Selecting one of the crystals of four elements by its longitudinal speed of sound

The aim of this search is a longitudinal speed of sound of 4.7 km/s within 0.1 km/s among 12 crystals of four elements. The longitudinal speed of sound of each candidate was calculated individually with PBEsol in the unnamed code. For reference, the candidates and their mean nearest-neighbour distance, known from earlier calculations, are:

| candidate | mean nearest-neighbour distance (Å) |
|---|---|
| Mg2AlAgTe4 (I-42m) | 2.6830 |
| MgTiTa2O8 (P2) | 1.9247 |
| LaSc2S4I (P4/mmm) | 2.5827 |
| AlGa2In2P5 (Cm) | 2.3946 |
| Sc3Ga2InN6 (C2/m) | 2.1681 |
| NiCuAg2Sn4 (C2/m) | 2.6103 |
| Sc3Al3Ga2Pt (P-62m) | 2.6531 |
| LiAgB2Se4 (I-4) | 2.1944 |
| ScAlIn2N4 (Cm) | 2.0018 |
| Sr2Au2AsP (P-6m2) | 2.7742 |
| HfSiN2O (Cc) | 1.7255 |
| LaSc2S4Cl (P4/mmm) | 2.5268 |

To choose among the candidates, I relied on earlier results for crystals of four elements: in these, the longitudinal speed of sound is mostly lower where the mean nearest-neighbour distance is larger. The longitudinal speed of sound of NiCuAg2Sn4, the first candidate, is 4.0 km/s. The value is below the target. Moving to a smaller mean nearest-neighbour distance, I calculated AlGa2In2P5, whose mean nearest-neighbour distance is 2.3946 Å, and found 5.7 km/s. Drawing a straight line through the two most recent results gives a mean nearest-neighbour distance of roughly 2.5215 Å. I therefore calculated LaSc2S4Cl (2.5268 Å), the nearest candidate left, and obtained 5.3 km/s. The value is above the target. Moving to a larger mean nearest-neighbour distance, I calculated LaSc2S4I, whose mean nearest-neighbour distance is 2.5827 Å, and found 4.7 km/s. This meets the target: LaSc2S4I has 4.7 km/s, and I stopped after four runs.